Tuning the volume per atom of NiCu4Ag2Pt (P4/mmm) by varying the biaxial strain in the (001) plane

This section finds the biaxial strain in the (001) plane that gives NiCu4Ag2Pt (P4/mmm) a volume per atom of 13.077 Å³, within 0.010 Å³. All runs used PET-OMAD-S as implemented in UPET 0.3.1. Only -2.4, -1.2, 0, +1.2 and +2.4 % are available as settings for the runs.

At 0 %, the result is 12.999 Å³. It is known that stretching a crystal usually gives it more volume. The result so far was too low, so the next setting was +1.2 %. This gave 13.080 Å³. This lies within the tolerance, which ends the search after two runs. By interpolation, the value would be exactly 13.077 Å³ at about +1.16 %.